## Fe3Co3Ni5Pt (Pm): the strain along [001] under uniaxial stress that gives a chosen mean nearest-neighbour distance

For Fe3Co3Ni5Pt (Pm), the strain along [001] under uniaxial stress is sought at which the mean nearest-neighbour distance equals 2.4333 Å to within 0.0020 Å. The runs use PBEsol in VASP 6.6.1. Calculations can be done at -2.4, -1.2, 0, +1.2 and +2.4 % and at no other setting.

At −2.4 %, the first run gives 2.4095 Å. It is known that stretching a crystal usually moves its atoms apart. With the current value too low, the search continues at −1.2 %, which yields 2.4219 Å.

By a linear estimate from the last two runs, the target lies at about −0.1 %. The next run is at 0 %, the nearest available setting, and gives 2.4329 Å. The result lies close enough to 2.4333 Å, so the search stops after three runs.